Which thickness of a film with (11-20) faces brings the minimum direct gap of Zn2CdSe2S (P3m1) to 2.07 eV? We accept anything within 0.03 eV. To find out, we run PBEsol+D3 in SIESTA 5.4.2. One point on the geometry. The structures come from an earlier relaxation with PBEsol. There are runs at 4, 6, 8.1 and 10.1 Å. Those are the only settings we can use.

Start with 6 Å. The value comes out at 2.15 eV. The value is above the target. We do not yet know the direction, so the next run is at 10.1 Å. That gives 1.94 eV. We have bracketed it. The target falls between 6 Å and 10.1 Å. The next run is at 8.1 Å, giving 2.08 eV. That is close enough to the target. The search took three runs.